### Maximum zone-centre phonon frequency without LO shift among crystals of space group R-3

This search looks for a crystal among 12 crystals of space group R-3 whose maximum zone-centre phonon frequency without LO shift comes to 354.74 cm⁻¹, to within 10.00 cm⁻¹. Each is calculated in turn with r2SCAN in the unnamed code. For each candidate, mean nearest-neighbour distance is already known from earlier calculations:

```
candidate  mean nearest-neighbour distance (Å)
MnSnO3                                    2.06
CdTiO3                                    1.95
Al2S3                                     2.38
Ga2S3                                     2.42
La2MgTiO6                                 2.05
CdGeO3                                    1.95
ZnGeO3                                    1.90
MgTiF6                                    1.88
TiZnF6                                    1.89
CdSiO3                                    1.86
CdPbO3                                    2.17
CdSnO3                                    2.09
```

Among crystals of space group R-3, earlier results link a larger mean nearest-neighbour distance to a lower maximum zone-centre phonon frequency without LO shift in most cases. The search uses this to pick the next candidate. Starting point ZnGeO3, result 707.99 cm⁻¹. The result is above target, so Ga2S3, with a larger mean nearest-neighbour distance of 2.42 Å, is next. It gives 354.46 cm⁻¹. That matches the target of 354.74 cm⁻¹, so this crystal is the answer. Search closed after two runs.